**Search over thickness of a hydrogen-capped film with (110) faces for a target ionisation energy in Si (diamond)**

Using rev-vdW-DF2 in CP2K, the thickness of a hydrogen-capped film with (110) faces is varied until the ionisation energy of Si (diamond) lies within 0.009 eV of 4.664 eV. Only the settings 5.8, 9.7, 13.6 and 17.4 Å were available for the runs.

At 13.6 Å, the first run yields 4.691 eV.

This is too high, and one run does not show which way to go, so a second run is made at 17.4 Å. It gives 4.669 eV. This is within the tolerance, and the search ends after two runs.